## On the pressure required for a given maximum zone-centre phonon frequency without LO shift of Cd2SeS (P3m1)

The question considered here is which pressure gives Cd2SeS (P3m1) a maximum zone-centre phonon frequency without LO shift of 373.7 cm⁻¹, to within 0.5 cm⁻¹. It is answered with Stillinger-Weber calculations carried out in LAMMPS 22 Jul 2025. The set of settings at which calculations were possible is limited to 0, 0.5, 1, 1.5 and 2 GPa.

Calculated at 1 GPa, the value is 368.4 cm⁻¹. As the value is too low and the direction of change is not yet known, a further calculation is performed at 1.5 GPa. It gives 370.9 cm⁻¹. The last two results, joined by a straight line, indicate a setting of about 2.06 GPa. The next run uses the closest available value, 2 GPa, and gives 373.4 cm⁻¹. Since this agrees with the target of 373.7 cm⁻¹ to within the tolerance, the search concludes after three runs.